For GaIn3AsN3 (Pm), the strain along [100] under uniaxial stress is sought at which the density equals 6.55 g/cm³ within a tolerance of 0.01 g/cm³. The calculations are done with PBEsol in VASP. The settings for which runs can be made are limited to -3.6, -2.4, -1.2 and 0 %. Values between or beyond these cannot be calculated.

The first run, at −3.6 %, gives 6.57 g/cm³. It is known that stretching a crystal usually lowers its density. As the value so far is too high, the next setting lies on the side this indicates, and the run at −2.4 % gives 6.55 g/cm³. The target is thus met within the tolerance, and the search concludes after two runs.